# Setting strain along [100] under uniaxial stress to obtain a target band gap for Ba2HfGeO6 (P4/mmm)

Runs with PBEsol in VASP were made to find the strain along [100] under uniaxial stress at which Ba2HfGeO6 (P4/mmm) had a band gap of 1.738 eV, within 0.006 eV. Calculations could be carried out only at -2, -1, 0, +1 and +2 %.

The first run, at 0 %, gave 1.721 eV. The value was below the target. Since one run gave no direction, a second run followed at -2 %, giving 1.754 eV. The last two runs, joined by a straight line, pointed to about -1.0 %. At -1 %, the closest available setting, the result was 1.738 eV. The result lay close enough to the target of 1.738 eV, so the search stopped here.